The task is to locate the biaxial strain in the (0001) plane for which the density of LiOsO3 (R-3c) equals 8.57 g/cm³, with a tolerance of 0.02 g/cm³. All runs use PET-OMAD-S in UPET. Because the runs were restricted to -3, -1.5, 0, +1.5 and +3 %, intermediate settings are not considered here.

A first calculation is made at 0 % and gives 8.37 g/cm³. Given that stretching a crystal usually lowers its density, and that the present value is too low, the setting −1.5 % follows. Its result is 8.47 g/cm³. Drawing a straight line through the two most recent results puts the target near −3.0 %. The closest setting that can be used, −3 %, yields 8.56 g/cm³. In total three runs were needed, as this result falls within the tolerance.